Among 11 crystals of space group I-4m2, an elastic constant C44 of 86.64 GPa, within 3.00 GPa, is sought. Each candidate is calculated in turn with LDA in SIESTA 5.4.2. Earlier calculations give the volume per atom for each candidate, as follows.

```
candidate   volume per atom (Å³)
MgScS2I                   25.493
Al2CuAsS2                 19.245
Al2CuAsTe2                25.056
Be5SeS4                   14.183
AlGa2As3                  22.473
Al2CuAsSe2                21.514
Ga3As2P                   21.521
Hg3Te2Se                  31.877
Mg5TeSe4                  27.034
AlIn2N3                   13.400
YSc2InN4                  12.136
```

For crystals of space group I-4m2, earlier results link a larger volume per atom to a lower elastic constant C44 in most cases. The choice follows this rule.

First candidate: MgScS2I. Its elastic constant C44 comes out as 11.29 GPa. The value lies below the target, so AlIn2N3 is chosen for its smaller volume per atom, 13.400 Å³. It yields 94.42 GPa. Drawing a straight line through the two most recent results points to a volume per atom of roughly 14.532 Å³. Among the candidates left, Be5SeS4 lies closest, at 14.183 Å³, and its calculation returned 86.48 GPa. The result is within the tolerance. This crystal is the one sought, found after three runs.